**Candidates from crystals that contain molybdenum for a given c-axis phonon-limited resistivity at 300 K**

Using the unnamed code with PBEsol, candidates among 13 crystals that contain molybdenum are calculated one by one until one has a c-axis phonon-limited resistivity at 300 K of 279.22 μΩ cm, within 7.00 μΩ cm. Listed here: Fermi velocity for every candidate, taken from earlier calculations.

| candidate | mean Fermi velocity (×10⁵ m/s) |
|---|---|
| WMoN (R3m) | 4.1 |
| HfMoPC (P3m1) | 3.2 |
| TaMoCO (P3m1) | 3.8 |
| Ti2GaMo (P4/mmm) | 3.7 |
| TaMoCS (P3m1) | 5.2 |
| NbWMo (I4mm) | 8.1 |
| ZrMoN (P3m1) | 5.7 |
| CuMo (P4/mmm) | 5.7 |
| GaMo2C (R3m) | 4.6 |
| WMo (P4/nmm) | 5.3 |
| Nb2RuMo (P4/mmm) | 4.0 |
| Rh3Mo (P-6m2) | 3.6 |
| TiAlMo2 (P4/mmm) | 3.9 |

Choice of candidate uses a trend from earlier results: among crystals that contain molybdenum, those with a higher Fermi velocity mostly have a lower c-axis phonon-limited resistivity at 300 K.

The first calculation, for NbWMo, gives 4.45 μΩ cm. The result is below target. Next comes Ti2GaMo, whose Fermi velocity is lower at 3.7 ×10⁵ m/s, and it gives 35.84 μΩ cm. The result lies below the target. The next candidate therefore has a lower Fermi velocity: HfMoPC, at 3.2 ×10⁵ m/s, which gives 282.04 μΩ cm. Match found. The search ends with this crystal.